At what biaxial strain in the (001) plane does B3AsN2 (I-4m2) reach an in-plane stress of −5.123 GPa, to within 0.900 GPa? To find out, we run PBEsol calculations in VASP 6.6.1 at several settings. You can choose from -1.6, -0.8, +0.8 and +1.6 %. Other settings cannot be run.

We start at −1.6 % and get −9.423 GPa.

We know that more stretching needs more tensile stress. With the current value too low, the workflow steps to +0.8 % and obtains 4.293 GPa.

Going by a straight line through the two latest results, the target should be at roughly −0.85 %. So we take −0.8 %, the nearest available, and obtain −4.574 GPa.

The result falls within the tolerance, which completes the search.